The aim is a uniaxial stress of 0.7 GPa for Zn2HgTe3 (P1), within 0.1 GPa, and the strain along [001] under uniaxial stress needed for it is determined by calculation (r2SCAN, the unnamed code). Runs are possible at -2.4, -1.2, +1.2 and +2.4 % and at no other settings.

A first run was made at -2.4 %, giving -1.5 GPa. Because more stretching needs more tensile stress, a value that is too low indicates on which side the next setting should lie. The run is therefore made with -1.2 %. It gives -0.7 GPa.

According to a straight line through the last two points, the target lies at about +0.9 %. A run at the nearest setting, +1.2 %, yielded 0.7 GPa. As the target is reached within the tolerance, the search is stopped. Three runs were made in all.